### Screening crystals that contain iron for a particular net spin moment per atom

Which of 8 crystals that contain iron has a net spin moment per atom of 1.1 μB, within 0.1 μB? The net spin moment per atom is calculated with r2SCAN in VASP 6.6.1, one candidate at a time. All structures entered the calculations already relaxed, the relaxation having been done with PBE. Previous calculations have established the density of states near the Fermi level of all the candidates, which are summarised in the table below.

| candidate | DOS within 0.2 eV of the Fermi level (states/eV per atom) |
|---|---|
| FePd3 (Cu3Au type) | 0.62 |
| Fe6PtGe (P4/mmm) | 0.75 |
| Fe2NiPt (P2/m) | 0.86 |
| Fe2SeI2O (P4mm) | 0.60 |
| Fe3Ni3Pt2 (Pmmm) | 0.51 |
| Fe3Ni3Pt2 (P-4m2) | 0.70 |
| LiScFe2O4 (P4/mmm) | 0.27 |
| Fe2BSb (P2_1) | 0.43 |

Previous results for crystals that contain iron reveal that the density of states near the Fermi level and the net spin moment per atom tend to rise together, those with a higher density of states near the Fermi level mostly having a larger net spin moment per atom. This helps to narrow the search.

The first candidate is Fe3Ni3Pt2 (Pmmm), whose net spin moment per atom comes out as 1.6 μB. Since the value is too high, the next candidate should have a lower density of states near the Fermi level. LiScFe2O4, with 0.27 states/eV per atom, gives 0.8 μB. A linear estimate from the last two results gives a density of states near the Fermi level of about 0.36 states/eV per atom. Fe2BSb is nearest among those left. Its density of states near the Fermi level is 0.43 states/eV per atom, and it gives 1.0 μB. With this value close to 1.1 μB, the search has found its crystal after three runs.